Calculations with LDA, performed in CP2K 2026.2, are used to determine the biaxial strain in the (001) plane at which ZrTi2NiSi4 (Pm) attains a mean nearest-neighbour distance of 2.374 Å, to within 0.002 Å. The set of settings at which calculations were possible is limited to -3.6, -2.4, -1.2 and 0 %.

At 0 %, the initial run yields 2.389 Å. The search has so far produced a value that is too high. As stretching a crystal usually moves its atoms apart, the next run is made at -2.4 %, which returns 2.363 Å.

On a linear estimate from the last two points, the target should be reached at roughly -1.4 %. At -1.2 %, the nearest setting available, the calculation gives 2.374 Å. The result at -1.2 %, 2.374 Å, satisfies the target, so -1.2 % is taken as the answer.